A density to order: picking from crystals that contain aluminium

Which of 9 crystals that contain aluminium has a density of 3.47 g/cm³, within 0.20 g/cm³? To find out, the density is calculated with PBE in CP2K 2026.2, one candidate at a time.

The following table lists the known mean atomic mass of each candidate.

<table>
<tr><th>candidate</th><th>structure</th><th>mean atomic mass (u)</th></tr>
<tr><td>AlGaB2P4</td><td>P-42m</td><td>30.3</td></tr>
<tr><td>VAl2</td><td>P6/mmm</td><td>35.0</td></tr>
<tr><td>NaAlO2</td><td>P4_12_12</td><td>20.5</td></tr>
<tr><td>AlGaNiPd</td><td>P4mm</td><td>65.5</td></tr>
<tr><td>Al3W</td><td>I4/mmm</td><td>66.2</td></tr>
<tr><td>AlIn2N3</td><td>Cmc2_1</td><td>49.8</td></tr>
<tr><td>Ta3Al4C6</td><td>R-3m</td><td>55.6</td></tr>
<tr><td>AlAg</td><td>WC type</td><td>67.4</td></tr>
<tr><td>AlGa4N5</td><td>I-4m2</td><td>37.6</td></tr>
</table>

The search is guided by earlier results for crystals that contain aluminium, in which a higher mean atomic mass usually came with a higher density.

The search starts with AlGa4N5, whose density turns out to be 5.36 g/cm³. That is too high, so the next candidate should have a lower mean atomic mass: AlGaB2P4, at 30.3 u. It gives 3.14 g/cm³. The last two results, taken along a straight line, suggest a mean atomic mass of about 31.4 u. Among the remaining candidates, VAl2 with 35.0 u lies closest. Its result is 3.95 g/cm³. Across three runs, the results and the guiding rule narrowed the likely mean atomic mass of the wanted crystal to between 30.3 u and 35.0 u. Yet the list of untried candidates holds none in that range. The search therefore closes with AlGaB2P4 as the closest result, at 3.14 g/cm³.